Finding a crystal with a given band gap among crystals of space group Cm

The question is which of 12 crystals of space group Cm has a band gap of 1.490 eV, within 0.060 eV. It is answered by calculating the band gap of the candidates one by one, with GLLB-SC in GPAW 26.7.0. The structures were not relaxed in these calculations. They had already been relaxed with r2SCAN+D3(BJ). The mean atomic mass of each candidate is already known and is listed in the following table.

| candidate | mean atomic mass (u) |
|---|---|
| Ga4Se3S | 68.5 |
| W4Se5S3 | 102.2 |
| Ga8Se5S3 | 65.6 |
| W2TeSe2S | 114.2 |
| Bi3SbTe3Se3 | 136.8 |
| AlB7N8 | 13.4 |
| W3SeS5 | 87.9 |
| W2MoSe2S4 | 83.3 |
| BiSbS3 | 85.4 |
| Ga4SeS3 | 56.8 |
| Ga4TeSe3 | 80.4 |
| Sb4Te2Se3S | 101.1 |

In earlier results for crystals of space group Cm, crystals with a higher mean atomic mass mostly showed a smaller band gap. Candidates are therefore picked with this trend in mind.

1. To begin with, the band gap of W2TeSe2S is calculated. It is 1.319 eV.
2. A lower mean atomic mass should bring the value up, so W4Se5S3 is chosen, with 102.2 u. Its result is 1.504 eV.

This crystal is therefore the one that was looked for, and the search is complete.